The search covers 12 crystals of 5 elements. Formation energy is calculated successively with PBEsol in VASP until a value within 0.100 eV/atom of −0.461 eV/atom is found.

For each candidate, the volume per atom from earlier calculations is listed below.

```
candidate              volume per atom (Å³)
Y2Sc6AlInN10 (Pm)                      11.7
HfW2SnN4O4 (Cm)                        13.7
MgZnIn2Si2N6 (P1)                      11.9
Zn2CdHgTe2Se2 (Pmm2)                   28.1
LaTiAlPbO6 (P4_2/mmc)                  11.4
Al3GaIn6B2Sb12 (P1)                    29.6
Zn2Be2Te2SeS (P3m1)                    21.6
ZrHf3SiCN2 (P1)                        13.9
Mg3CdHgSe4S (Pm)                       26.4
MgZnCd2Se2S2 (P3m1)                    24.5
LaLuYScO6 (R3)                         15.6
Cd2SiGeAs2P2 (C2)                      22.9
```

The choice of the next candidate follows a trend seen in earlier results for crystals of 5 elements: a larger volume per atom mostly comes with a higher formation energy.

First calculated: Y2Sc6AlInN10, with a formation energy of −1.680 eV/atom.

This is too low, so a crystal with a larger volume per atom is next: Cd2SiGeAs2P2, with 22.9 Å³. It gives −0.104 eV/atom.

Fitting a straight line to the last two points gives a volume per atom of about 20.4 Å³. Zn2Be2Te2SeS, at 21.6 Å³, is the nearest match left. It yields −0.448 eV/atom.

This is the crystal being searched for, and the search ends.